## Locating a prescribed shear modulus among crystals with the half-Heusler structure

We seek, among 11 crystals with the half-Heusler structure, one whose shear modulus is 72.89 GPa within 4.00 GPa, calculating the shear modulus of one candidate at a time with PBEsol in GPAW. Formation energy of the candidates, from earlier calculations:

| candidate | formation energy (eV/atom) |
|---|---|
| CaAuSb | −0.836 |
| TiNiSn | −0.603 |
| LuCdSn | −0.178 |
| AlCuRu | 0.253 |
| VCoSi | −0.605 |
| ScPtSb | −1.189 |
| HfNiSn | −0.697 |
| LuHgSn | −0.296 |
| MnNiSb | −0.161 |
| LuZnSn | −0.341 |
| VFeP | −0.785 |

In earlier results for crystals with the half-Heusler structure, the shear modulus is mostly lower where the formation energy is higher. This is used to select among the candidates.

Run 1, LuCdSn: 9.52 GPa. Below the target, so the choice moves to a lower formation energy. VFeP (−0.785 eV/atom) gives 117.54 GPa. The linear estimate for the formation energy is about −0.534 eV/atom, and of the remaining candidates TiNiSn comes nearest, with −0.603 eV/atom. It gives 75.44 GPa. The result matches the target 72.89 GPa, so this is the crystal looked for. The search stops after three runs.